**Finding the share of Te replaced by S that gives CrSiTe3 (single layer) a chosen band gap**

The band gap of CrSiTe3 (single layer) is to be brought to 0.928 eV, within 0.020 eV, by a suitable choice of share of Te replaced by S. The calculations use PBE in GPAW 26.7.0. The choice is limited to 0, 16.7, 66.7, 83.3 and 100 %, since these are the only settings at which runs can be made.

Starting at 16.7 %, the calculation gives 0.616 eV. The value is below the target, and a single run does not show which way to go. A second run at 83.3 % gives 0.983 eV. Following a straight line through the last two runs, the target lies near 73 %. The next run uses 66.7 %, the nearest setting, and gives 0.927 eV. The target, 0.928 eV, is reached within the tolerance, so the search ends.